**Screening crystals of space group I-4 for a given minimum direct gap**

Here 9 crystals of space group I-4 are screened for a minimum direct gap of 2.6 eV, within 0.1 eV. The minimum direct gap of each candidate is computed separately with r2SCAN in the unnamed code. Structural relaxation preceded these calculations and was done with PBE. Each candidate's mean atomic mass is already available. The values are given below.

| candidate | mean atomic mass (u) |
|---|---|
| Ga2CdSe4 | 81.1 |
| Cd4SiGeO8 | 48.5 |
| Si5GeN8 | 23.2 |
| Ga2CdS4 | 54.3 |
| Mg4SiGeO8 | 23.3 |
| Zn4SiGeO8 | 35.0 |
| HfSi5N8 | 30.8 |
| Ga2CdTe4 | 108.9 |
| ZrSi5N8 | 24.6 |

Among crystals of space group I-4, a higher mean atomic mass mostly goes with a smaller minimum direct gap, as earlier results show. The search uses this to choose the next candidate.

The search starts with HfSi5N8, which gives 3.9 eV. Since the result is too high, Ga2CdSe4 is chosen next for its higher mean atomic mass of 81.1 u. It yields 1.8 eV. Line through the last two results: mean atomic mass ≈ 61.9 u. Nearest candidate left is Ga2CdS4 at 54.3 u. It gives 2.6 eV. The search concludes with Ga2CdS4. Its result of 2.6 eV meets the target of 2.6 eV.